Here the pressure is varied until the volume per atom of TiN (rock salt) lies within 0.02 Å³ of 9.20 Å³. Every run uses GFN1-xTB and the program tblite 0.8.0. The calculations can be carried out only at the following settings: 0, 3, 6, 9 and 12 GPa.

At 12 GPa the calculation gives 8.77 Å³. It is known that pressure lowers the volume per atom. With the present result too low, that points us towards 6 GPa, and the calculation there gives 8.96 Å³. Drawing a straight line through the two most recent results, we expect the target near -1.6 GPa. We therefore run at 0 GPa, the closest setting to hand, and obtain 9.19 Å³. This meets the target of 9.20 Å³ within the tolerance, and the search ends after three runs.